## Finding a crystal with a chosen Young's modulus among crystals that contain tin

The task is to find a crystal among 17 crystals that contain tin whose Young's modulus is 205 GPa. A deviation of 7 GPa is allowed. We calculate one candidate after another with SevenNet-l3i5 in SevenNet 0.13.0. The table below lists the volume per atom of each candidate from earlier calculations.

| candidate | structure | volume per atom (Å³) |
|---|---|---|
| SiGe2SnO8 | Immm | 10.006 |
| CuAuSn8 | C222 | 25.475 |
| Cu2SnS3 | Cm | 20.648 |
| Zn3Sn2O5 | Imm2 | 15.034 |
| Li2SnTeO6 | R3 | 10.775 |
| Mg4SnPbO8 | F-43m | 12.044 |
| Hf2Sn3O10 | R-3m | 11.262 |
| Mg4HfSnO8 | P2/m | 11.559 |
| CaSn2Pb | P4/mmm | 28.505 |
| MgAg2SnS4 | Ama2 | 24.630 |
| Mg2Sn2SeS3 | Cm | 22.676 |
| HfSnO4 | C2/m | 14.200 |
| Hf3Si2Ge2SnO16 | C2 | 10.285 |
| HfSi2SnO8 | P-4 | 20.538 |
| Mg2SiSnO6 | Cc | 11.610 |
| MgAl4SnO8 | C2/m | 10.793 |
| NiPdSn2 | Pmc2_1 | 18.461 |

The choice is guided by earlier results for crystals that contain tin. In those, the volume per atom and the Young's modulus mostly move in opposite directions. A larger volume per atom therefore points to a lower Young's modulus.

The first calculation is for Cu2SnS3. It gives 47 GPa.

Too low. We move to a smaller volume per atom and choose SiGe2SnO8 (10.006 Å³). The result is 281 GPa.

A straight line through the last two results puts the target at a volume per atom of about 13.462 Å³. Of the remaining candidates, HfSnO4 comes nearest, with 14.200 Å³. It gives 123 GPa.

The last two results give a linear estimate. The target should lie at a volume per atom of about 12.023 Å³. Among those left, Mg4SnPbO8 is closest at 12.044 Å³. It yields 133 GPa.

The result is below the target. The next candidate should have a smaller volume per atom. We take Hf3Si2Ge2SnO16, whose volume per atom is 10.285 Å³. It gives 201 GPa.

The tolerance is met. We have found the crystal we were looking for.